Our target is a volume per atom of 27.241 Å³ for SiSn (R3m), within 0.010 Å³. We vary the strain along [11-20] under uniaxial stress and calculate each setting with MACE-MPA-0 in MACE. We treat the settings as a discrete list: -2.25, -1.5, -0.75 and 0 %. A run at any value outside this list is not possible.

The first run, at 0 %, gives 27.450 Å³. The value so far is too high. Since stretching a crystal usually gives it more volume, we move to -1.5 %, which gives 27.309 Å³. A straight line through the last two runs reaches the target at about -2.22 %. The nearest available setting is -2.25 %, which gives 27.237 Å³. That value lies close enough to the target, 27.241 Å³, and we stop after three runs.